**A target ionisation energy among films with (10-10) faces**

Among 9 films with (10-10) faces, one with an ionisation energy of 5.66 eV is sought, within 0.07 eV. The candidates are calculated one by one with PBE in CP2K. Before these calculations, all structures had been relaxed with PBEsol.

For reference, the table gives the band gap of all candidates. The numbers are from earlier calculations.

| candidate | crystal structure | film | band gap (eV) |
|---|---|---|---|
| HgSe(10-10) | P3_121 | 13.5 Å | 0.92 |
| BP(10-10) | wurtzite | 8.3 Å | 0.71 |
| MgZnO2(10-10) | R-3m | 5.2 Å | 0.62 |
| CdS(10-10) | wurtzite | 3.6 Å | 2.07 |
| ZnS(10-10) | wurtzite | 13.1 Å | 2.32 |
| PtTe2(10-10) | CdI2 type | 3.5 Å | 0.43 |
| ZnTe(10-10) | wurtzite | 14.8 Å | 1.64 |
| LuF3(10-10) | P-3m1 | 10.1 Å | 6.56 |
| Sc2InN3(10-10) | P-3m1 | 11.1 Å | 0.30 |

The choice of candidate relies on earlier results for films with (10-10) faces. In those results, the ionisation energy is mostly higher where the band gap is larger.

For LuF3(10-10), the first candidate, the ionisation energy is 8.73 eV.

The value exceeds the target. The search moves to a smaller band gap. ZnS(10-10) has 2.32 eV and gives 5.96 eV.

From a straight line through the last two results, the band gap should be about 1.86 eV. CdS(10-10), with 2.07 eV, is the nearest one left. It gives 5.69 eV.

The search is complete after three runs. This crystal meets the target.